At which biaxial strain in the (010) plane does the mean nearest-neighbour distance of YGa9In2N12 (P1) come to 1.9600 Å, to within 0.0020 Å? Calculations with PBE in the unnamed code are used to answer this. Calculations are available only at the following settings: -3, -1.5, 0, +1.5 and +3 %.

The search begins at 0 %, where the result is 1.9858 Å. So far the result is too high. It is known that stretching a crystal usually moves its atoms apart. The search therefore moves to −1.5 %, which yields 1.9725 Å. A linear estimate based on the last two results places the target near −2.9 %. The closest setting that can be used is −3 %, and it yields 1.9605 Å. This lies within the tolerance around the target of 1.9600 Å, and the search ends after three runs.